A search among crystals that contain oxygen for a given minimum direct gap

Among 8 crystals that contain oxygen, a crystal is sought whose minimum direct gap is 5.325 eV, to within 0.200 eV. For this purpose the minimum direct gap is calculated candidate by candidate with DD-r2SCANH using VASP 6.6.1. Prior to these calculations, the structures had been relaxed with HSE06.

For all candidates the mean atomic mass is known in advance. The values are given in the following table.

```
candidate,structure,mean atomic mass (u)
KTaO3,R-3,53.61
SiPb6O8,F-43m,93.29
BaTaNO2,P4mm,72.86
SiO2,I-42d,20.03
AsNO,I2_12_12_1,34.98
AlWO4,C2/m,45.80
BaZnO2,R-3m,58.68
Ba2ScTaO6,Fm-3m,59.66
```

In earlier results for crystals that contain oxygen, the minimum direct gap mostly falls as the mean atomic mass rises, a higher mean atomic mass going with a smaller minimum direct gap. This trend guides the selection.

As the first candidate, KTaO3 is taken. Its minimum direct gap comes out as 7.625 eV. Since the value exceeds the target, a candidate with a higher mean atomic mass is chosen, namely BaTaNO2 (72.86 u). The calculation yields 3.176 eV. A linear estimate from the last two results puts the target at a mean atomic mass of about 63.56 u. The closest remaining candidate is Ba2ScTaO6 (59.66 u), for which 5.335 eV is obtained. Since this value lies within the tolerance, the crystal is identified as the one that was sought, three runs having been made in all.